At which share of Re replaced by V does the lattice parameter a of AlRe3 (Fm-3m) come to 6.04 Å? The answer is found by calculations with LDA in VASP. A deviation of up to 0.01 Å is accepted. Runs are possible only at the following settings: 0, 33.3, 66.7 and 100 %.

At 100 %, the first run gives 5.94 Å.

The first run used the setting at one end of the range, and its value is too low. Only settings on one side of it remain. The next run uses 33.3 %. It gives 6.04 Å.

The result is close enough to the target. The search finishes after two runs.